## Matching a wanted electron affinity within films that contain calcium

Among 15 films that contain calcium, one with an electron affinity of 3.39 eV (tolerance 0.09 eV) is sought. Each candidate is calculated separately, HSE06@PBE in GPAW 26.7.0. The crystal structures had been relaxed with PBE before these calculations. Earlier calculations give the band gap of each candidate:

```
candidate	crystal structure	film	band gap (eV)
CaHCl(11-20)	P6_3/mmc	5.8 Å	4.195
CaPbB4C4(100)	I422	8.1 Å	0.844
Ca3Se2S(11-20)	P-6m2	10.2 Å	3.149
Ca2Zn2SeS3(11-20)	P3m1	8.3 Å	3.316
Ca2ClF3(11-20)	R3m	7.8 Å	6.505
Ca4LiGaAs4(010)	Cm	4.2 Å	1.669
CaCd2As2(11-20)	P-3m1	4.5 Å	1.580
CaZn2As2(11-20)	P-3m1	8.4 Å	1.543
CaCN2(11-20)	R-3m	5.6 Å	3.505
Ca2NF(11-20)	R-3m	3.5 Å	1.597
CaGaGeH(11-20)	P3m1	10.4 Å	0.893
CaIF(11-20)	P6_3/mmc	11.0 Å	4.722
CaMg2Sb2(0001)	P-3m1	22.7 Å	1.771
Ca2NCl(11-20)	P-3m1	3.6 Å	1.762
CaMoO4(001)	I4_1/a	11.6 Å	5.150
```

The choice of candidates follows a trend seen earlier for films that contain calcium. Those with a larger band gap mostly have a smaller electron affinity.

Run 1, Ca2NCl(11-20): 1.69 eV. Below target. Next is CaPbB4C4(100), with a smaller band gap of 0.844 eV: 3.85 eV. A straight line through the last two results puts the target at a band gap of about 1.039 eV. Nearest remaining: CaGaGeH(11-20) (0.893 eV), which gives 3.40 eV. This crystal meets the target within the tolerance. The search stops here.